This brief looks among 11 crystals of space group P3m1 that contain germanium for one with a Young's modulus of 103.0 GPa, with a tolerance of 7.0 GPa. Runs use GFN1-xTB in tblite 0.8.0, one candidate at a time.

Known mean nearest-neighbour distances from earlier calculations, one per candidate:

| candidate | mean nearest-neighbour distance (Å) |
|---|---|
| Si5Ge4Sn3 | 2.4901 |
| Si4GeSnC4 | 1.9771 |
| Si4GeC5 | 1.9422 |
| Ge5PbC6 | 2.0053 |
| Ge11Pb | 2.5236 |
| Si6GeSn5 | 2.4886 |
| TiGe3C4 | 1.9672 |
| Si7GeSnC7 | 1.9688 |
| Si5Ge3SnC3 | 2.1087 |
| ZrSi3Ge3C | 2.2725 |
| Si2Ge | 2.4443 |

Guide for the choice: in earlier results for crystals of space group P3m1 that contain germanium, crystals with a larger mean nearest-neighbour distance have mostly had a lower Young's modulus. The search begins with Si4GeSnC4, with a Young's modulus of 208.2 GPa. Above the target, so the next candidate should have a larger mean nearest-neighbour distance. ZrSi3Ge3C, at 2.2725 Å, gives 78.2 GPa. Since the value falls short, I move to a smaller mean nearest-neighbour distance and choose Si5Ge3SnC3 (2.1087 Å). The result is 109.6 GPa. It matches the target of 103.0 GPa, and I stop after three runs.